A wanted density for Pt (fcc): finding the right strain along [110] under uniaxial stress

For Pt (fcc), a density of 22.020 g/cm³ is wanted, with a tolerance of 0.005 g/cm³. The strain along [110] under uniaxial stress is changed from run to run, and the density is calculated each time with LDA in SIESTA. Calculations can be run only at the following settings: -2.4, -1.6, -0.8 and 0 %.

At 0 %, the first run gives 22.003 g/cm³. A value that is too low has been obtained. As stretching a crystal usually lowers its density, the next run is made at -0.8 %. This run yields 22.030 g/cm³. For the target of 22.020 g/cm³, the two neighbouring settings -0.8 % and 0 % bracket the value, but each misses it by more than the tolerance. The closest result is therefore taken: 22.030 g/cm³, obtained with -0.8 %. A linear estimate places the target at about -0.50 %.